For LaRu2 (cubic Laves), the task is to tune the share of Ru replaced by Al until the formation energy is -0.08 eV/atom, within 0.02 eV/atom. Each setting is calculated with PBE in GPAW. The calculations can be done at 0, 25, 50 and 100 % and at no other settings.

The first run, at 100 %, gives -0.50 eV/atom.

The first run already used the setting at the end of the range, and its value came out too low. Only settings on one side remain, so the next run used 25 %, which gave -0.29 eV/atom.

We are closer but not there yet, so we continued in the same direction to 0 %. It gives -0.08 eV/atom.

This result is inside the tolerance, so the search is complete.